We want to find the biaxial strain in the (0001) plane that brings the birefringence of ZnS (R3m) to 0.035, give or take 0.002, using PBEsol in the unnamed plane-wave code. Runs can be done at -0.8, 0, +0.8 and +1.6 %, but not at any setting in between or beyond.

The search begins at 0 %, with a result of 0.021. Since the result is too low and the direction is not yet known, we make a second run at +1.6 %. The result is -0.004. From a straight line through the two latest results, the target should be reached at about -0.90 %. Running at -0.8 %, the nearest option, gives 0.034. That is close enough to the target of 0.035, so the search ends after three runs.